Finding the biaxial strain in the (001) plane that gives Al4AsP3 (Amm2) the wanted volume per atom

Question: which biaxial strain in the (001) plane brings the volume per atom of Al4AsP3 (Amm2) to 21.72 Å³, within 0.03 Å³? We use PBE calculations in VASP 6.6.1 to find out. Pick the setting from this list: -1, 0, +1 and +2 %. Other values cannot be run.

First we calculate at 0 %. This gives 21.49 Å³. The current value is too low. Because stretching a crystal usually gives it more volume, the next setting is +1 %. This run gives 21.71 Å³. This is close enough to 21.72 Å³. We stop after two runs.